The task was to find the biaxial strain in the (001) plane that brought the strain normal to the plane of Zr3Hf3O2 (C2) to 1.64 %, within 0.10 %. Calculations were done with PBE in CP2K. The available runs covered -2, -1, +1 and +2 % and no other settings.

We started at -1 %, which gave 0.76 %. The value was too low. Since a crystal that is stretched in a plane usually gets thinner across it, the next run used -2 %, which gave 1.61 %. That met the target. The final setting was -2 %, giving 1.61 %, after two runs.